Here we have 14 crystals of space group P4/mmm, and we look for one with a Young's modulus of 79 GPa, within 6 GPa. The Young's modulus is calculated for one candidate at a time with MACE-MPA-0 in MACE 0.3.16. Here is the mean nearest-neighbour distance for each candidate, as found in earlier calculations:

```
candidate   mean nearest-neighbour distance (Å)
Ba2NbRuO6                                2.1908
Sc3AuRu2                                 2.7876
AlCo2W                                   2.4972
Nb2CuRu                                  2.7479
LaTi2AgO6                                2.1081
BaHf2SnO6                                2.2529
SrHfZn2                                  2.9975
Ba3Zr2SnO9                               2.2826
Fe5CoNiPt                                2.5338
NbW3C4                                   2.1463
AlFeBi2O6                                2.0690
Ta5Mo3                                   2.7821
Eu2TeS                                   3.1192
Ca2ScAuO4                                2.2216
```

For crystals of space group P4/mmm, a larger mean nearest-neighbour distance mostly goes with a lower Young's modulus, as earlier results show. That helps us decide which candidate to try.

For LaTi2AgO6, the first one we try, the Young's modulus is 216 GPa.

The value is above the target. We move to a larger mean nearest-neighbour distance and pick Sc3AuRu2, with 2.7876 Å, which gives 143 GPa.

To bring the value down, we go to a crystal with a larger mean nearest-neighbour distance: Eu2TeS, at 3.1192 Å. This gives 66 GPa.

A straight line through the last two results puts the target at a mean nearest-neighbour distance of about 3.0632 Å. Of the crystals left, SrHfZn2 comes nearest, with 2.9975 Å, and it gives 79 GPa.

This crystal meets the target of 79 GPa, so no more candidates need to be checked. In total the search took four runs.